This experiment determines, with PBE in VASP, the biaxial strain in the (010) plane at which AlNi2As (Pmc2_1) has a density within 0.007 g/cm³ of 6.839 g/cm³. No setting other than -3, -2, -1 and 0 % can be used in the runs.

First setting: 0 %. Result: 6.709 g/cm³. The current result is too low. It is known that stretching a crystal usually lowers its density, so the search moves to -2 %, where the value is 6.798 g/cm³.

A straight line through the last two runs reaches the target at about -2.9 %. The nearest available setting is -3 %, which gives 6.839 g/cm³. The result agrees with the target of 6.839 g/cm³ to within the tolerance, so the search is complete after three runs.

The table below records every run in the sequence in which it was made.

| strain (%) | density (g/cm³) |
|---|---|
| 0 | 6.709 |
| -2 | 6.798 |
| -3 | 6.839 |